Adjusting the biaxial strain in the (010) plane to obtain a given band gap in AlGaInN3 (Cm)

The aim here is to find the biaxial strain in the (010) plane that gives AlGaInN3 (Cm) a band gap of 1.325 eV within 0.030 eV. All calculations were done with PBE in Quantum ESPRESSO. Only -2.4, -1.2, 0, +1.2 and +2.4 % can be used as settings.

A first run at 0 % results in 1.159 eV. Because the result is too low and a single point gives no direction, the next run was at +1.2 %. It yields 0.990 eV.

Drawing a straight line through the two most recent results puts the target at roughly -1.2 %. The nearest setting I can use is -1.2 %. It gives 1.319 eV. This is within the tolerance of the target, so I stopped the search here.

Below, each run mentioned in the text appears in the order in which I performed it.

```json
[
  {"strain (%)": 0, "band gap (eV)": 1.159},
  {"strain (%)": 1.2, "band gap (eV)": 0.990},
  {"strain (%)": -1.2, "band gap (eV)": 1.319}
]
```